**Screening point defects in crystals that contain carbon for a target substitution energy**

I want to find, among 13 point defects in crystals that contain carbon, one with a substitution energy of 7.1 eV, within 0.1 eV. I compute the candidates one after another with r2SCAN in GPAW.

Before starting, I collect the known change in volume per atom of each candidate from earlier calculations in a table.

| candidate | crystal structure | defect | change in volume (%) |
|---|---|---|---|
| Si5Ge2C | I-4 | Mg-doped, cell of 32 atoms | 1.8 |
| Si3Ge2Sn2C3 | P3m1 | Sb-doped, cell of 30 atoms | 0.6 |
| SnC | zinc blende | Ga-doped, cell of 32 atoms | -1.3 |
| ZrSiC2 | R3m | In-doped, cell of 28 atoms | 2.9 |
| GeC | P3m1 | P-doped, cell of 30 atoms | 3.9 |
| Si4GeC | P3m1 | Bi-doped, cell of 24 atoms | 3.4 |
| HfSiC2 | R3m | Ga-doped, cell of 28 atoms | 1.3 |
| Si4GeC3 | Pmm2 | Ga-doped, cell of 32 atoms | 0.3 |
| C | diamond | Al-doped, cell of 32 atoms | 5.8 |
| HfTaNbC3 | I4mm | W-doped, cell of 30 atoms | -0.6 |
| WSiC2 | P6_3mc | Al-doped, cell of 32 atoms | 1.0 |
| NbSi3C4 | P3m1 | Ga-doped, cell of 32 atoms | 1.4 |
| Ge4SnC | P3m1 | Sb-doped, cell of 24 atoms | 1.0 |

For point defects in crystals that contain carbon, earlier results show the change in volume per atom and the substitution energy mostly rising together: a larger change in volume per atom, a higher substitution energy. I choose the candidates with this in mind. For the first candidate, Ga-doped SnC, the result is 0.2 eV. Since the result falls short of the target, I choose Al-doped C, with a larger change in volume per atom of 5.8 %. It yields 7.1 eV. This is the crystal sought. The search is complete.